### Determination of the pressure at which CdSe (zinc blende) attains a specified minimum direct gap

A value of the pressure is sought for which CdSe (zinc blende) has a minimum direct gap of 1.10 eV, within 0.01 eV. The minimum direct gap is calculated with r2SCAN using VASP. No settings other than 0, 2, 4, 6 and 8 GPa are available for runs.

The initial run is carried out at 0 GPa and gives 1.02 eV. The first run was made at an extreme of the available settings, and the value obtained was too low. Only the settings on one side therefore remain, and 4 GPa is taken next. It gives 1.17 eV.

A linear estimate from the last two results places the target near 2.1 GPa. The closest setting available is 2 GPa, which yields 1.10 eV. With this result inside the tolerance, the search is complete after three runs.